For V2C (CdI2 type), the question is which biaxial strain in the (0001) plane brings the volume per atom to 10.968 Å³ within 0.020 Å³. Calculations with GFN1-xTB in tblite were used to find out. The calculations were limited to the settings 0, +0.75, +1.5 and +2.25 %. Any answer therefore refers to one of these values rather than to a point in between.

A first run was made at +2.25 %, and the result is 11.087 Å³. It is known that stretching a crystal usually gives it more volume. As the result up to this point was too high, this pointed towards +0.75 %, which gave 10.866 Å³. A straight line through the last two runs reaches the target at about +1.44 %. The nearest available setting is +1.5 %, which gives 10.974 Å³. This lies close enough to the target of 10.968 Å³, and the search was therefore stopped after three runs.

For reference, every run is summarised in the following table in the order it was performed.

```
strain (%)  volume per atom (Å³)
2.25                      11.087
0.75                      10.866
1.5                       10.974
```